### The volume per atom of WMoN2 (Pmm2) as a function of the strain along [100] under uniaxial stress

The aim of this part is to find the strain along [100] under uniaxial stress at which the volume per atom of WMoN2 (Pmm2) reaches 10.10 Å³, to within 0.01 Å³, using r2SCAN calculations in GPAW. Only the settings -1.5, -0.75, 0, +0.75 and +1.5 % were available for the runs.

The search begins at 0 %, where the result is 10.14 Å³. It is known that stretching a crystal usually gives it more volume. As the current value was too high, this pointed towards −0.75 %, and that run returned 10.10 Å³. That is within the tolerance, so this run concluded the search.